Finding the biaxial strain in the (001) plane that gives ThGeO4 (I4_1/a) a chosen in-plane stress

We want to find the biaxial strain in the (001) plane at which ThGeO4 (I4_1/a) has an in-plane stress of 1.86 GPa, within 0.40 GPa. To find it, we use calculations with PET-OMat-S, carried out in UPET. Calculations are available only at the following settings: -1.5, -0.75, +0.75 and +1.5 %.

The first run, at +1.5 %, gives 4.17 GPa. The value so far is too high. Since more stretching needs more tensile stress, the next setting should lie on the side this indicates, so we try -0.75 %. It gives -2.25 GPa. Taking the last two runs and joining them with a straight line, we expect the target at roughly +0.69 %. The closest available setting, +0.75 %, gives 2.12 GPa. The result lies within the tolerance, so no further runs are needed.